# Selection by density from crystals that contain boron

The task in this entry is to find, among 11 crystals that contain boron, one whose density is 3.7 g/cm³ within 0.1 g/cm³. Each candidate is calculated separately with r2SCAN+rVV10 in the unnamed plane-wave code.

I list the candidates with their mean atomic mass, which is known in advance.

| candidate | mean atomic mass (u) |
|---|---|
| B3PN2 (Cmcm) | 15.2 |
| GaBO3 (R-3c) | 25.7 |
| AlB2N3 (Fmm2) | 15.1 |
| AlBO3 (R-3c) | 17.2 |
| BN (wurtzite) | 12.4 |
| Ti2BC (P2_1/m) | 29.6 |
| VB2 (P6_3/mmc) | 24.2 |
| Al4B2Sb3N3 (P3m1) | 44.7 |
| AlGaBN3 (P3m1) | 24.9 |
| GaB2As2P (Amm2) | 45.4 |
| WB (I4_1/amd) | 97.3 |

In earlier results for crystals that contain boron, crystals with a higher mean atomic mass mostly had a higher density. I rely on this when picking the next candidate.

The first candidate is Al4B2Sb3N3, and its density comes out as 4.7 g/cm³. Since the result lies above the target, I choose a candidate with a lower mean atomic mass. It is Ti2BC (29.6 u), and the result is 4.7 g/cm³. The value exceeds the target. Next comes AlGaBN3, with a lower mean atomic mass of 24.9 u, and it gives 4.5 g/cm³. To bring the value down I take AlBO3, whose mean atomic mass of 17.2 u is lower. It yields 3.6 g/cm³. This crystal meets the target of 3.7 g/cm³, so the search ends here.